## Searching among films that contain germanium for a chosen ionisation energy

To find a crystal among 13 films that contain germanium whose ionisation energy is 4.78 eV, within 0.10 eV, we run r2SCAN calculations in VASP for one candidate at a time. Earlier calculations provide the band gap of each candidate, and we list these values here.

```
candidate,crystal structure,film,band gap (eV)
SiGe5(100),I-4m2,"4.0 Å, H-capped",2.259
ZrGeO4(001),I4_1/a,7.9 Å,4.492
TiGeO4(100),P-42_1m,6.8 Å,2.816
MgGeN2(11-20),R3m,4.8 Å,0.967
SiGe3(11-20),R3m,"6.0 Å, H-capped",1.734
Ga2GeS(110),I-42d,7.9 Å,1.233
SiGe(010),Cm,"3.9 Å, H-capped",2.299
ZrGeTe4(110),Cmc2_1,7.7 Å,0.555
HgGeS(11-20),P3m1,10.7 Å,1.262
HfGeO4(100),Cmmm,6.5 Å,2.289
Si3Ge(010),Pmc2_1,"20.1 Å, H-capped",0.769
GeSe2O6(010),P2_1/c,7.0 Å,3.790
Si3GeSn2(11-20),P3m1,"8.2 Å, H-capped",1.212
```

Earlier results help here. Among films that contain germanium, those whose band gap is larger mostly have an ionisation energy that is higher, and this guides the choice. We begin with MgGeN2(11-20), which gives 5.31 eV. Being above the target, this points to a smaller band gap, so we try ZrGeTe4(110) at 0.555 eV. It yields 4.87 eV. It matches the target of 4.78 eV, and the search stops with this crystal.